## Density of Al2CuAgTe4 (P1) as a function of biaxial strain in the (001) plane

The biaxial strain in the (001) plane at which the density of Al2CuAgTe4 (P1) reaches 5.16 g/cm³, within 0.01 g/cm³, is sought by calculations with HSE06 in VASP 6.6.1. Runs are restricted to 0, +1, +2 and +3 %.

At 0 %, a value of 5.20 g/cm³ is obtained in the first run. The value obtained so far is too high. Since stretching a crystal usually lowers its density, +2 % was run next, and 5.08 g/cm³ was obtained. By linear estimate, the target should be reached at about +0.7 %. The next run is therefore made at +1 %, which gives 5.14 g/cm³. The search ends without a setting being found. The results for 0 % and +1 %, which are neighbours among the available settings, enclose 5.16 g/cm³, yet both lie outside the tolerance. +1 % comes closest, at 5.14 g/cm³. By linear interpolation, 5.16 g/cm³ would be reached at about +0.7 %.